# On the biaxial strain in the (110) plane required for a given minimum direct gap in MgO (rock salt)

At which biaxial strain in the (110) plane does the minimum direct gap of MgO (rock salt) reach 5.7 eV, within 0.1 eV? This was determined by HSE06 calculations in VASP 6.6.1. The crystal structures used here had previously been relaxed with r2SCAN. Results can be obtained at 0, +1.2, +2.4 and +3.6 %, but not at intermediate or further settings.

A first calculation at 0 % gives a value of 6.6 eV. The value from the first run, taken at an end of the range, was too high. Since the search cannot go further in that direction, it proceeds to +1.2 %, where the value is 6.3 eV. The last two runs, joined by a straight line, point to approximately +3.6 %. At +3.6 %, the closest available setting, the value is 5.8 eV. The result is within the tolerance, so no further runs are needed. The search required three runs in total.